Runs with r2SCAN in the unnamed code are to find the biaxial strain in the (001) plane at which the volume per atom of Al2Ga2AsPN2 (P2) is 15.835 Å³, within 0.010 Å³. Settings other than 0, +0.5, +1 and +1.5 % cannot be run.

Beginning at 0 %: 15.584 Å³.

So far the value is too low. It is known that stretching a crystal usually gives it more volume, so the next run uses +0.5 % and gives 15.669 Å³.

A straight line through the last two runs reaches the target near +1.48 %. The nearest available setting is +1.5 %, which gives 15.837 Å³.

This lies within tolerance. No further runs are needed.